**Tuning the band gap of Ga2O3 (corundum) by uniaxial strain along x**

Which uniaxial strain along x brings the band gap of Ga2O3 (corundum) to 2.60 eV, within 0.02 eV? PBEsol calculations in the unnamed code are made at several settings to find out. The available settings are limited to 0, +0.75, +1.5, +2.25 and +3 %.

The search starts at +1.5 %, which gives 2.52 eV. With the result too low and only one run so far, a second is made at 0 %: 2.70 eV. A straight line through the last two runs reaches the target at about +0.83 %. The nearest available setting, +0.75 %, gives 2.61 eV. This meets the target of 2.60 eV within the tolerance, and the search stops after three runs.